This entry documents a search for the biaxial strain in the (001) plane at which MnFePd6 (Fm-3m) attains a volume per atom of 14.28 Å³ (tolerance 0.02 Å³), using PBEsol in VASP. The search is restricted to the computed settings, namely -1.5, 0, +1.5 and +3 %.

The search begins at 0 %, where the result is 14.13 Å³. As stretching a crystal usually gives it more volume, and the value obtained so far was too low, the search continued with +3 %. The result was 14.41 Å³. A straight line through the last two runs reaches the target at about +1.6 %. The nearest available setting is +1.5 %, which gives 14.28 Å³. This value lies within the tolerance of the target, and the search stops after three runs.